# Setting the volume per atom of ZrCdO3 (R3c) through adjustment of the strain along [1-100] under uniaxial stress

This section determines, by PBEsol calculations in Quantum ESPRESSO, the strain along [1-100] under uniaxial stress that brings the volume per atom of ZrCdO3 (R3c) to 12.82 Å³ with a tolerance of 0.01 Å³. Calculations can be run only at the following settings: -3, -1.5, 0, +1.5 and +3 %.

A first calculation at -3 % returns 12.77 Å³.
The value so far is too low. Since stretching a crystal usually gives it more volume, the next setting lies on the side this indicates, and -1.5 % gives 12.82 Å³.
This falls within tolerance, so the search is complete after two runs.